To find out which shear strain between [0001] and [1-100] gives ZrWBC (R3m) a mean nearest-neighbour distance of 2.236 Å, within 0.002 Å, we carry out a series of PET-OMat-S calculations in UPET 0.3.1. Calculations are available only at the following settings: 0, +0.75, +1.5 and +2.25 %.

Starting at 0 %, the result is 2.256 Å.

Starting at the limit of the range, the first run gave too high a value. The remaining settings all lie on one side of it. Of these, +0.75 % comes next. Its run gives 2.248 Å.

That moved in the right direction without reaching the target. A run further on, at +2.25 %, gives 2.231 Å.

From a linear estimate based on the last two runs, the target should be reached near +1.81 %. The closest setting we can use is +1.5 %, and it yields 2.239 Å.

The search ends without a match. The target of 2.236 Å lies between the results for +1.5 % and +2.25 %, two neighbouring settings, yet neither is close enough. Of the two, +1.5 % comes nearest, with 2.239 Å. Interpolating linearly between them places the target at roughly +1.78 %.